The task is to find the biaxial strain in the (0001) plane that brings the density of GaInN2 (P3m1) to 6.77 g/cm³, within 0.01 g/cm³. Each run is a calculation with LDA in SIESTA 5.4.2. Only the settings -3, -2, -1 and 0 % are available for the calculations.

Step 1: run at 0 %. The value is 6.67 g/cm³. Physics helps here: stretching a crystal usually lowers its density. The current value is too low. So we move to -1 %. Its result is 6.77 g/cm³. The tolerance is met. The search took two runs.